The strain along [111] under uniaxial stress at which Tb3Al (Cu3Au type) attains a chosen density

We next determine the strain along [111] under uniaxial stress that gives Tb3Al (Cu3Au type) a density of 7.92 g/cm³, within 0.01 g/cm³, through a series of PBE calculations in VASP. Runs are available at -2, -1, 0, +1 and +2 % and at no other settings.

Beginning at 0 %, we find 7.86 g/cm³. The value so far is too low. Since stretching a crystal usually lowers its density, the next run moved to -2 %, which gave 7.96 g/cm³. The linear estimate based on the last two runs is about -1.2 %. Running at -1 %, the nearest setting on offer, gives 7.92 g/cm³. This meets the target of 7.92 g/cm³ within the tolerance, which concludes the search.